### Selection of a crystal with a given mean nearest-neighbour distance from crystals of space group P4/mmm

A mean nearest-neighbour distance of 2.071 Å, within 0.020 Å, is looked for among 10 crystals of space group P4/mmm. Candidates are calculated singly with LDA in SIESTA 5.4.2. The candidates are listed with their known mean atomic mass.

```
candidate,mean atomic mass (u)
TiAlIr2,114.82
TiVC2,30.71
BaSrTi2O6,41.67
TiNbC2,41.20
CaTi2PbO6,43.90
HfTiH4,38.40
Al2PtRh,87.99
K2TaNbO6,44.80
Hg2TeS,140.21
TiTaC2,63.21
```

Earlier results for crystals of space group P4/mmm show that those with a higher mean atomic mass mostly have a larger mean nearest-neighbour distance. This was used to guide the choice of candidates.

Al2PtRh is calculated first, and its mean nearest-neighbour distance comes out as 2.592 Å. The value lies above the target, and a candidate with a lower mean atomic mass is taken: TiVC2 (30.71 u), which gives 2.083 Å. The search is complete at this point. The crystal sought is this one, found after two runs.